**Mean nearest-neighbour distance of In3Ni2Au2Sn3 (P3m1) as a function of biaxial strain in the (10-10) plane**

Runs with PBEsol in VASP are used to find the biaxial strain in the (10-10) plane at which In3Ni2Au2Sn3 (P3m1) reaches a mean nearest-neighbour distance of 2.638 Å. A deviation of up to 0.001 Å is accepted. Runs are possible only at -0.8, 0, +0.8 and +1.6 %.

The search begins with a run at +0.8 %, which gives 2.634 Å. The value so far is too low. We know that stretching a crystal usually moves its atoms apart. This points to +1.6 % as the next setting. It gives 2.638 Å. The result lies within the tolerance. No further runs are needed.